Which of 14 point defects in crystals that contain molybdenum has a change in volume per atom of 1.004 %, within 0.100 %? We calculate the change in volume per atom one candidate at a time with PBE+D3(BJ) in VASP 6.6.1. Earlier calculations give the distance to the site's neighbours of each candidate:

| candidate | crystal structure | defect | mean distance to neighbours (Å) |
|---|---|---|---|
| VMo3Te2S6 | P3m1 | Br-doped, cell of 36 atoms | 2.63 |
| W3MoSe8 | Pmm2 | As-doped, cell of 24 atoms | 2.53 |
| Mo2TeSe2S | P3m1 | 25% V | 2.43 |
| WMoTe2S2 | P3m1 | Sb-doped, cell of 24 atoms | 2.78 |
| NbMo3S8 | Pmm2 | V-doped, cell of 24 atoms | 2.36 |
| MoTeS | P6_3mc | W-doped, cell of 24 atoms | 2.57 |
| WMoSe2S2 | P3m1 | Sc-doped, cell of 24 atoms | 2.55 |
| NbMoSe4 | P-6m2 | 25% Bi | 2.98 |
| TaMoSe2S2 | P3m1 | Bi-doped, cell of 24 atoms | 2.89 |
| NbW2MoSe8 | P-6m2 | As-doped, cell of 36 atoms | 2.55 |
| NbWMo2Se8 | P3m1 | 16.7% Al | 2.58 |
| ReMoTe2S2 | P3m1 | Sb-doped, cell of 24 atoms | 2.80 |
| WMoTeSe3 | P3m1 | 25% In | 2.71 |
| ReMoTeS3 | P3m1 | 16.7% Cl | 2.58 |

The choice of the next candidate follows a trend seen in earlier results for point defects in crystals that contain molybdenum: a larger distance to the site's neighbours mostly accompanies a larger change in volume per atom.

The first candidate is Sb-doped WMoTe2S2, with a change in volume per atom of −0.312 %. Since the value lies below the target, we choose Bi-doped TaMoSe2S2, a crystal with a larger distance to the site's neighbours (2.89 Å). It returns 1.391 %. A straight line through the last two results puts the target at a distance to the site's neighbours of about 2.87 Å. Of the remaining candidates, Sb-doped ReMoTe2S2 comes nearest (2.80 Å) and gives −0.149 %. The search ends without a match. The results so far and the guiding rule place the wanted crystal at a distance to the site's neighbours between 2.80 Å and 2.89 Å, yet no untried candidate lies in that interval. The closest result, 1.391 %, belongs to Bi-doped TaMoSe2S2.